# Choice of the share of S replaced by Te for a wanted density in WS2 (R3m)

The share of S replaced by Te is sought at which the density of WS2 (R3m) reaches 8.54 g/cm³, within 0.08 g/cm³. This is answered by calculations with rVV10 in the unnamed code. The runs are limited to 0, 33.3, 66.7, 83.3 and 100 %.

The search is started at 100 %. The result is 9.08 g/cm³.

Too high a value was returned by the first run. That run had been made at an extreme setting. For this reason the remaining candidates all lie on one side, and 83.3 % is taken next. The result is 8.81 g/cm³.

By a linear estimate, about 67 % is needed. This is rounded to 66.7 %. There, 8.52 g/cm³ is obtained.

The result is close enough to 8.54 g/cm³, and the search is complete.